## Finding a target bulk modulus among crystals of three elements

My aim was to find a crystal among 10 crystals of three elements with a bulk modulus of 330.12 GPa, allowing a deviation of 9.00 GPa. Each candidate was calculated separately with PET-MAD-S 1.6 in UPET 0.3.1.

I started from earlier calculations of the mean nearest-neighbour distance, which I collected for all candidates in this table:

```
candidate  structure  mean nearest-neighbour distance (Å)
Nb6AsP5           Cm                               2.5408
InB5N6          P31m                               1.6186
Lu2ScGa9       P-3m1                               2.8926
La3ScN         Pm-3m                               2.7816
Hg2SeS          P3m1                               2.5997
GeSn3C2         P3m1                               2.2592
BeGeAs2          R3m                               2.3123
Ta2MoN3        P-6m2                               2.2000
HfVN2          P-6m2                               2.1397
Ba3SrSi8         R32                               2.7342
```

I chose the next candidate based on earlier results for crystals of three elements, where a larger mean nearest-neighbour distance usually comes with a lower bulk modulus.

I began the search with GeSn3C2 and obtained 88.75 GPa. Since the result was below the target, I moved to a smaller mean nearest-neighbour distance and tried InB5N6 (1.6186 Å), which gave 333.64 GPa. This crystal is the one I was looking for, so the search ended there.